We want the share of C replaced by Si at which the lattice parameter c of Nb2CO (Imm2) reaches 10.71 Å, within 0.06 Å. PBEsol calculations in VASP answer this. We restrict the search to the settings we can compute, which are 0, 33.3, 66.7 and 100 %.

We start at 33.3 %. The result is 10.48 Å.

The value is too low. One run does not show which way to go, so we try 66.7 %. It gives 10.72 Å. That is close enough to 10.71 Å, and we stop here after two runs.